At what strain along [010] under uniaxial stress does the transverse strain of Ta3VN4O4 (Cm) reach 0.65 %, within 0.09 %? Calculations with PBEsol in Quantum ESPRESSO 7.5 are used to answer this. Calculations are available only at -3, -1.5, +1.5 and +3 %.

The search begins at +1.5 %, with a result of -0.43 %. Given that a crystal that is stretched in one direction usually shrinks across it and that the present value is too low, the next run uses -1.5 %. Its result is 0.46 %. The value moved toward the target without reaching it. A run further on, at -3 %, gives 0.93 %. The search ends without a match. Settings -3 % and -1.5 % are neighbours and bracket 0.65 %, yet both results fall outside the tolerance. The nearest result is 0.46 %, from -1.5 %, and a straight line between the two gives the target at roughly -2.1 %.